We look for the biaxial strain in the (001) plane that brings the Fermi velocity of LaMnAu2 (P4/mmm) to 4.52 ×10⁵ m/s, with a tolerance of 0.02 ×10⁵ m/s, using PBE calculations in SIESTA. Before these calculations, all structures were relaxed using PBEsol. The set of available settings is limited to -1, 0, +1 and +2 %.

The first run, at -1 %, gives 4.65 ×10⁵ m/s. At the extreme setting the value is too high. With no setting further out to try, the search has to continue on the opposite side, and +1 % is the next candidate. Its result is 4.37 ×10⁵ m/s. A linear estimate from the last two runs puts the target at about -0.1 %. The nearest setting we can use is 0 %, giving 4.52 ×10⁵ m/s. This result is close enough to the target, so no further runs are needed.

The runs discussed so far are summarised below, in the order in which they were performed.

```
strain (%)  mean Fermi velocity (×10⁵ m/s)
-1                                    4.65
1                                     4.37
0                                     4.52
```